# Search over pressure for a target density in Na (bcc)

This entry tracks a search over pressure for Na (bcc). The target is a density of 1.62 g/cm³ within 0.06 g/cm³, and each run uses PBEsol in the unnamed code. Available settings for the runs: -1, 0, 3, 4.5, 7, 15, 30, 50, 75 and 100 GPa, and no others.

Run 1, at 0 GPa, comes out at 1.05 g/cm³. Current result is too low, and pressure raises the density. That points to 15 GPa, which comes out at 1.94 g/cm³.

Fitting a straight line to the last pair of runs points to about 9.6 GPa. At 7 GPa, the nearest setting on offer, the result is 1.59 g/cm³. Close enough to 1.62 g/cm³. Done after three runs.